It is to be found which of 10 crystals of space group I-4m2 reaches a minimum direct gap of 3.1 eV to within 0.2 eV. For this, HSE06 calculations in VASP 6.6.1 are run on one candidate at a time. All calculations were performed on structures previously relaxed with PBE.

Each candidate is listed below with its mean atomic mass, which was known beforehand.

```json
[
  {"candidate": "MgCd2Te3", "mean atomic mass (u)": 105.32},
  {"candidate": "CdHg4S5", "mean atomic mass (u)": 107.51},
  {"candidate": "Al3Ga2Sb5", "mean atomic mass (u)": 82.92},
  {"candidate": "In3AsP2", "mean atomic mass (u)": 80.22},
  {"candidate": "CsAlH4", "mean atomic mass (u)": 27.32},
  {"candidate": "ZnHg2Te2Se", "mean atomic mass (u)": 133.46},
  {"candidate": "GeSnO4", "mean atomic mass (u)": 42.56},
  {"candidate": "Ga3AsP2", "mean atomic mass (u)": 57.67},
  {"candidate": "ScNbSi2O8", "mean atomic mass (u)": 26.84},
  {"candidate": "Ga3BiP2", "mean atomic mass (u)": 80.02}
]
```

In choosing candidates, use is made of earlier results for crystals of space group I-4m2, in which a smaller minimum direct gap was mostly found where the mean atomic mass was higher.

A first calculation was made for MgCd2Te3, giving 1.9 eV.

The value is too low. The search moves to a lower mean atomic mass. For Al3Ga2Sb5, with 82.92 u, the result is 1.2 eV.

The result for Al3Ga2Sb5 moved away from the target, against the rule of thumb, so the mean atomic mass is evidently not all that counts. The search was continued. To bring the result up, a candidate with a lower mean atomic mass is needed. The next calculation is for Ga3AsP2, with a mean atomic mass of 57.67 u, and gives 2.0 eV.

Since the result was too low, GeSnO4 was chosen next for its lower mean atomic mass of 42.56 u. A value of 3.2 eV was obtained.

This crystal is therefore taken to be the one sought, and the search is concluded after four runs.